The question is at which strain along [0001] under uniaxial stress the volume per atom of Co2NiSi6 (P-3m1) reaches 12.86 Å³, within 0.02 Å³. I answer it with PBE calculations in GPAW. The protocol allows runs at -2.4, -1.2, 0, +1.2 and +2.4 % and at no other settings.

The first run, at −1.2 %, gives 12.94 Å³. The result so far is too high. Since stretching a crystal usually gives it more volume, I move to −2.4 %, which gives 12.87 Å³. That meets the target of 12.86 Å³ within the tolerance, and the search ends after two runs.